The aim is to find, among 11 crystals that contain europium, one with a Debye temperature of 329.13 K within 6.00 K. Candidates are calculated one at a time with MACE-MPA-0 in MACE.

The mean atomic mass is already known for each candidate and is listed below.

| candidate | structure | mean atomic mass (u) |
|---|---|---|
| LaEuO3 | P3m1 | 67.8 |
| EuHfSO2 | P4/mmm | 78.9 |
| BaEu3O4 | Pm-3m | 82.2 |
| SrEuTeSe | R3m | 111.5 |
| BaEuO2 | P4/mmm | 80.3 |
| Eu2TeS | P4/mmm | 115.9 |
| EuTiSO2 | P4/mmm | 52.8 |
| EuPdSb | P6_3/mmc | 126.7 |
| Eu3CoO4 | Pm-3m | 72.4 |
| EuZrSO2 | P4/mmm | 61.4 |
| EuSe | rock salt | 115.5 |

Within crystals that contain europium, earlier data show that crystals with a higher mean atomic mass mostly have a lower Debye temperature. This is used to direct the search.

Starting with EuTiSO2, the result is 470.45 K.

The value lies above the target. The next candidate has a higher mean atomic mass: BaEu3O4, at 82.2 u, which gives 328.43 K.

The crystal therefore meets the requirement, and the search stops after two runs.